Calculations with LDA in CP2K determine at which pressure the volume per atom of CdNiO4 (Imma) comes to 11.6 Å³ within 0.1 Å³. The available settings are limited to 0, 3, 6 and 9 GPa.

At 0 GPa, the first calculation yields 14.0 Å³. We know that pressure lowers the volume per atom. As the present value is too high, the search continues with 3 GPa and obtains 12.9 Å³. A straight line through the last two runs reaches the target at about 6.5 GPa. The nearest available setting is 6 GPa, which gives 12.2 Å³. A linear estimate from the last two runs places the target near 8.6 GPa. We run the closest available setting, 9 GPa, and obtain 11.6 Å³. This satisfies the tolerance, and the search concludes.